Using GPAW with GLLB-SC, the band gap is calculated for one of 15 crystals that contain tellurium after another, until one comes within 0.06 eV of 1.93 eV. All calculations start from structures that had already been relaxed with PBEsol.

For every candidate, the mean atomic mass is known in advance. Here it is:

| candidate | mean atomic mass (u) |
|---|---|
| Ge2TeSe (R-3m) | 88.0 |
| ZnCdTeSe (P3m1) | 96.1 |
| Zn4Te2SeS (Pm) | 78.5 |
| SnPb2TeSe2 (I4mm) | 136.4 |
| Pb4Te2SeS (C2/m) | 149.4 |
| BaTeSe (Fmmm) | 114.6 |
| Cd4TeS3 (P-43m) | 84.2 |
| Ga4Te3Se3 (C2) | 89.9 |
| Cd3TeSeS (Cm) | 96.0 |
| InCuTe2 (I-42d) | 108.4 |
| Zn5TeSe2S2 (Imm2) | 67.7 |
| NaAlTe2 (I4/mcm) | 76.3 |
| Zn2TeSe (P3m1) | 84.3 |
| ZnCd2Te3 (Imm2) | 112.2 |
| Zn4TeSe2S (P-42m) | 72.4 |

In earlier results for crystals that contain tellurium, the ones with a higher mean atomic mass mostly had a smaller band gap. This serves as a guide for the search.

A first calculation for Cd3TeSeS yields a band gap of 1.29 eV. To bring the value up, a crystal with a lower mean atomic mass is needed. Zn4TeSe2S, with a mean atomic mass of 72.4 u, gives 2.03 eV. Drawing a straight line through the two latest results, the target should lie near a mean atomic mass of 75.6 u. The closest remaining candidate is NaAlTe2 (76.3 u), which yields 2.66 eV. With NaAlTe2, the result went the wrong way. The mean atomic mass alone does not decide the outcome, and the search carries on. Since the result is above the target, a crystal with a higher mean atomic mass comes next. Ga4Te3Se3, at 89.9 u, gives 1.12 eV. From a straight line through the last two points, the target corresponds to a mean atomic mass of roughly 82.7 u. Among the remaining crystals, Cd4TeS3 with 84.2 u comes closest. It gives 1.72 eV. Since the result is below the target, a crystal with a lower mean atomic mass comes next. Zn4Te2SeS, at 78.5 u, gives 1.94 eV. That is close enough to 1.93 eV, which makes this the crystal the search was after.